Matching a wanted volume per atom among crystals that contain niobium

Among 10 crystals that contain niobium, one is sought whose volume per atom is 10.9 Å³, within 0.2 Å³. Each candidate is calculated in turn, using PET-OMat-S in UPET 0.3.1.

The following table gives the mean atomic mass of every candidate. This property is known in advance.

\begin{tabular}{lr}
\hline
candidate & mean atomic mass (u) \\
\hline
Ba2TiNbO6 (P4/mmm) & 51.14 \\
TiNb7N8 (P2/m) & 50.64 \\
Nb2MoN3 (P4/mmm) & 53.96 \\
Nb3CN2 (C2/m) & 53.12 \\
Li4LaNbN4 (P2/m) & 31.56 \\
Nb4SbAsP2 (Pc) & 78.78 \\
NbBiO4 (Pnna) & 60.98 \\
TiTaNbN3 (P-62m) & 60.62 \\
HfNb2C (P6\_3/mmc) & 94.08 \\
NbRuN2 (P-6) & 55.50 \\
\hline
\end{tabular}

For crystals that contain niobium, a higher mean atomic mass mostly goes with a larger volume per atom. The search uses this as a guide. The first candidate is NbRuN2. Its volume per atom comes out as 11.2 Å³. Since this is too high, Nb3CN2 is chosen next. Its mean atomic mass, 53.12 u, is lower. It gives 11.3 Å³. The result for Nb3CN2 moved away from the target. This goes against the rule of thumb. So the mean atomic mass is not all that counts. The search goes on. To bring the value down, TiNb7N8 is chosen for its lower mean atomic mass (50.64 u). Result: 10.9 Å³. This is the crystal that was looked for. The search ends here.